Determination of the strain along [111] under uniaxial stress at which Sn (diamond) reaches a specified mean nearest-neighbour distance

The aim is to determine the strain along [111] under uniaxial stress for which Sn (diamond) attains a mean nearest-neighbour distance of 2.810 Å, within a tolerance of 0.002 Å. The calculations are carried out in GPAW with PBEsol. Calculations are available only at the following settings: -2, -1, 0, +1 and +2 %.

A first calculation at 0 % returns 2.824 Å. So far the result is too high. It is known that stretching a crystal usually moves its atoms apart. The search therefore moves to -1 %, which yields 2.815 Å. The straight line defined by the last two runs meets the target at approximately -1.6 %. The next run is therefore made at -2 %, the nearest available setting, giving 2.804 Å. Although the target of 2.810 Å lies between the results for -2 % and -1 %, two adjacent settings, neither result is within the tolerance, and no further setting remains. Of the two, -1 % is closer, with 2.815 Å. A linear estimate places the target at about -1.5 %.